## Search over biaxial strain in the (0001) plane for a wanted phonon-limited hole mobility at 300 K in the strained plane in AlN (wurtzite)

Goal: the biaxial strain in the (0001) plane at which AlN (wurtzite) has a phonon-limited hole mobility at 300 K in the strained plane of 32.9 cm²/(V s), within 1.0 cm²/(V s). Calculations with PBEsol in Quantum ESPRESSO. For the mobility, the bands were fitted to HSE06 in VASP, and the electron–phonon couplings come from a GGA in Quantum ESPRESSO. Choice of setting is restricted to -1, 0, +1 and +2 %.

The first setting, +2 %, gives 39.5 cm²/(V s). With the first run at an end of the range and its value too high, only one direction is left. Running +1 % gives 33.4 cm²/(V s). The target of 32.9 cm²/(V s) is met within tolerance, so the search stops here.